Among 13 crystals that contain antimony, we look for a volume per atom of 34.0 Å³ within 0.8 Å³, computing each candidate with MACE-MPA-0 in MACE. We start from the mean atomic mass, which is known for all candidates:

```
candidate       structure  mean atomic mass (u)
Al2GaIn3Sb3As3       Pmm2                    88
LiSbS2           I4_1/amd                    48
Mn3Pt3SbP2            P-6                   104
MgReBiSb           I4/mmm                   135
FeSb3                Im-3                   105
TaBi2SbO8            Cmmm                    71
Au4SiPbSb4           Amm2                   151
ScGeSbTe4           I-4m2                   107
Ag6SbPSe6              R3                    91
Sr2NbSbO6            I4/m                    49
Ba4Sb3              I-43d                   131
In5Au2Sb7             R3m                   130
In5Sb2As3           I-4m2                   104
```

The choice follows a trend seen in earlier results for crystals that contain antimony. Those with a higher mean atomic mass mostly also have a larger volume per atom. Candidate one is Ba4Sb3, which yields 43.5 Å³. This is too high, so we take a crystal with a lower mean atomic mass next: Al2GaIn3Sb3As3, whose mean atomic mass is 88 u. It gives 29.5 Å³. Too low. Next comes Mn3Pt3SbP2, with a higher mean atomic mass of 104 u. We obtain 16.0 Å³. The rule of thumb fails for Mn3Pt3SbP2, so more than the mean atomic mass matters here. We go on with the search. Since the result is too low, we go to a higher mean atomic mass: In5Au2Sb7, at 130 u, gives 34.2 Å³. This crystal matches the target of 34.0 Å³, and the search stops after four runs.